For TiO2 (I4_1/amd), the thickness of a film with (001) faces is varied until the calculated electron affinity equals 4.700 eV within 0.008 eV. All runs use r2SCAN in the unnamed plane-wave code. Calculations are available only at the following settings: 4.9, 9.7, 14.6 and 19.4 Å.

The starting point is 9.7 Å. The result there is 4.642 eV.

Since the result falls short of the target and the direction is not yet known, a further run is made at 19.4 Å, giving 4.705 eV. The result agrees with the target of 4.700 eV within the tolerance, so no further runs are needed.